Using PET-OMAD-S in UPET, I searched for the biaxial strain in the (010) plane that brings the strain normal to the plane of Al2GaN3 (Cm) to 0.6 %, within 0.1 %. The settings are limited to -1.5, -0.75, +0.75 and +1.5 %, so any run has to use one of them.

I began with a run at +1.5 % and got -0.9 %. At this point the result was too low. It is known that a crystal that is stretched in a plane usually gets thinner across it, and that told me which side to search on. The next setting was +0.75 %, with a result of -0.5 %. Following a straight line through the last two runs leads to about -1.31 %. The nearest available setting, -1.5 %, gave 1.1 %. Drawing a straight line through the last two results, I expected the target near -0.80 %. The closest setting I could use was -0.75 %, which gave 0.5 %. Since this lies within the tolerance, no further runs were needed. The search took four runs in total.